Among 11 crystals of space group I4mm that contain germanium, we look for one with an elastic constant C12 of 206.30 GPa, to within 6.00 GPa. Candidates are calculated one after another with SevenNet-l3i5 in SevenNet.

The volume per atom of every candidate is already known from earlier calculations. The table lists these values.

| candidate | volume per atom (Å³) |
|---|---|
| TaWGe | 16.435 |
| VWGe | 14.636 |
| SrSc2HfGe2 | 23.602 |
| CeNi2SiGe | 16.081 |
| TaNb3Ge4Sb2As2 | 18.434 |
| TaNb3In2Ge4Sb2 | 19.361 |
| NiWGe | 14.684 |
| MoSiGe | 14.616 |
| TiWGe | 15.644 |
| TaNb3Zn2Ge4Sb2 | 18.475 |
| WSiGe | 14.497 |

Among crystals of space group I4mm that contain germanium, a larger volume per atom mostly goes with a lower elastic constant C12, as earlier results show. The search uses this to pick candidates.

The calculation for WSiGe, the first candidate, gives 235.09 GPa. Above the target: the next choice is TiWGe, with a larger volume per atom of 15.644 Å³, giving 179.02 GPa. Joining the last two results by a straight line gives a volume per atom of about 15.086 Å³. Among those left, NiWGe, at 14.684 Å³, is nearest. Its result is 191.24 GPa. Too low, so we move to a smaller volume per atom. For MoSiGe, with 14.616 Å³, the result is 211.17 GPa. That meets the tolerance. The search ends here after four runs.